The question here is which of 11 crystals of 5 elements has a band gap of 1.42 eV, within 0.10 eV. The band gap is calculated one candidate at a time with PBE0 in VASP 6.6.1. Structural relaxation had been done separately, with r2SCAN, prior to the calculations reported here.

Known values of the mean atomic mass for the candidates are collected in this table.

```
candidate             mean atomic mass (u)
Al5Ga6InSb9As3 (Cm)                  82.86
Mg2ZnCd2HgTe6 (P1)                  108.75
Zn2AlAgS2O2 (Fmm2)                   45.22
BaSrHfTiO6 (Cm)                      54.73
ZrHfTiPb3O9 (P3m1)                   72.21
TiSiGeSnO8 (P1)                      32.94
Zn2CdHg5Se4S4 (Amm2)                105.64
ZrTiSnPb3O9 (Cm)                     68.23
CaZrTiPbO6 (I-4)                     48.24
ZnCd2Hg3Te3S3 (Cm)                  114.25
SnH5CI3N2 (Amm2)                     45.37
```

In earlier results for crystals of 5 elements, crystals with a higher mean atomic mass were mostly found to have a smaller band gap. This is taken into account when selecting the next candidate. We start with CaZrTiPbO6, which gives 4.62 eV. This is too high, so a crystal with a higher mean atomic mass is next: Zn2CdHg5Se4S4, whose mean atomic mass is 105.64 u. It gives 1.44 eV. This crystal is the one sought, and the search ends with two runs in total.